**Finding the pressure that gives Zr (hcp) a chosen volume per atom**

At which pressure does the volume per atom of Zr (hcp) come to 20.74 Å³? The tolerance is 0.10 Å³. To answer this, I ran LDA calculations in Quantum ESPRESSO 7.5. Runs are possible only at the following settings: 0, 2, 4 and 8 GPa.

The first calculation is at 0 GPa. The result is 21.79 Å³. So far the result is too high. Since pressure lowers the volume per atom, the next setting should be 2 GPa. The run with 2 GPa gives 21.37 Å³. Following a straight line through the last two points, the target lies near 5.0 GPa. The next run is therefore at 4 GPa. It gives 20.99 Å³. The result is closer to the target, but not close enough. I continued in the same direction to 8 GPa. There the result is 20.29 Å³. No setting meets the target of 20.74 Å³. It falls between the results for 4 GPa and 8 GPa, which are neighbours. Both results miss the tolerance. The best choice is 4 GPa, which gives 20.99 Å³. Linear interpolation puts the target at about 5.4 GPa.